The question here is which of 10 crystals that contain silicon has a minimum direct gap of 2.416 eV, within 0.200 eV, where the minimum direct gap is calculated with PBE0@PBE in GPAW 26.7.0 one candidate at a time. These calculations start from structures that had already been relaxed with PBEsol.

For guidance, the table below gives the known mean atomic mass of each candidate.

```
candidate  structure  mean atomic mass (u)
Si15Ge          Amm2                 30.87
LaTaSi2O8      I-4m2                 42.00
Zr2SiGeO8      P-4m2                 34.26
Li4SiO4         Cmcm                 13.32
Si6Ge7Sn          R3                 56.83
SiGeO4            C2                 27.45
ZrHfSi2O8      I-4m2                 37.82
MgSiSe3          R-3                 57.86
Sr2Si           Pnma                 67.78
MgSiN2        Pna2_1                 20.10
```

Earlier results for crystals that contain silicon show that those with a higher mean atomic mass mostly have a smaller minimum direct gap, and this guides which candidate to try next.

1. A first calculation for Li4SiO4 gives a minimum direct gap of 8.008 eV.
2. The target lies below this value. The next crystal should have a higher mean atomic mass, and LaTaSi2O8, at 42.00 u, is chosen. Its result is 5.865 eV.
3. That is too high, so a crystal with a higher mean atomic mass is next: Sr2Si, whose mean atomic mass is 67.78 u. It gives 1.402 eV.
4. A linear estimate based on the last two results points to a mean atomic mass of about 61.92 u. Among the candidates still open, MgSiSe3 (57.86 u) is nearest, giving 2.434 eV.

With this result the search is complete, as this crystal is the one we set out to find.